Using PBEsol in VASP, we search for the pressure that gives Tl6SiGeF14 (Cmmm) a mean nearest-neighbour distance of 2.0912 Å, within 0.0030 Å. Only the settings 0, 1.5, 3, 4.5 and 6 GPa were available for the calculations.

Our first run is at 0 GPa, and it comes out at 2.1441 Å. The value so far is too high. Since pressure usually brings the atoms closer together, the next setting should lie on the side that corrects this, so we try 1.5 GPa, which gives 2.1298 Å. The straight line through the last two points meets the target at roughly 5.5 GPa. At 6 GPa, the closest available setting, the result is 2.0930 Å. That is close enough to the target of 2.0912 Å, and the search stops after three runs.